Out of 13 crystals of space group P4/mmm, we look for one with a formation energy of −3.373 eV/atom, within 0.100 eV/atom, and compute the formation energy one candidate at a time with r2SCAN in VASP.

Earlier calculations tell us the mean nearest-neighbour distance of all the candidates. Let us write them down.

```
candidate,mean nearest-neighbour distance (Å)
ThPb,3.4346
Sr2LaNbO6,2.2572
AlCd7,3.0827
MnAlCo2,2.4426
LuAl2InO6,1.9804
Cu2AgAuSn2,2.7059
Ru3WSi2,2.5219
LaTiSO2,2.2378
Sr2NbAlO6,2.0835
Al7Cu2Ru5,2.5558
Al3Cu2Pt,2.5943
NaZn4As3,2.6271
KYZr2O6,2.2048
```

Among crystals of space group P4/mmm, a larger mean nearest-neighbour distance mostly goes with a higher formation energy, judging by earlier results. That guides our choice here. We begin with Sr2LaNbO6 and get −2.978 eV/atom. Since we're above the target, we try KYZr2O6, with its smaller mean nearest-neighbour distance of 2.2048 Å. It gives −3.415 eV/atom. This crystal meets −3.373 eV/atom, and we need to look no further.